Calculations at the PET-OMat-S level with UPET were used to find the pressure for which the mean nearest-neighbour distance of AlGaCoPd (P4mm) equals 2.528 Å to within 0.002 Å. The available settings are restricted to 0, 2, 4, 6 and 8 GPa.

The first calculation, performed at 0 GPa, yielded 2.540 Å.

The value obtained so far was too high. Since pressure usually brings the atoms closer together, the search moved to 2 GPa, which gave 2.529 Å. This is within the tolerance, and the search was therefore ended.